## Finding the biaxial strain in the (001) plane that gives TiAg (P4/nmm) a chosen density

At what biaxial strain in the (001) plane does the density of TiAg (P4/nmm) come to 7.620 g/cm³, give or take 0.010 g/cm³? This search answers the question with PBEsol calculations run in the unnamed code. Runs are available at -1.5, 0, +1.5 and +3 % and at no other settings.

Starting at 0 %, we get a result of 7.787 g/cm³.

The value obtained so far is too high. Since stretching a crystal usually lowers its density, the next run uses +3 %, which gives 7.621 g/cm³. With this result inside the tolerance, we stop after two runs.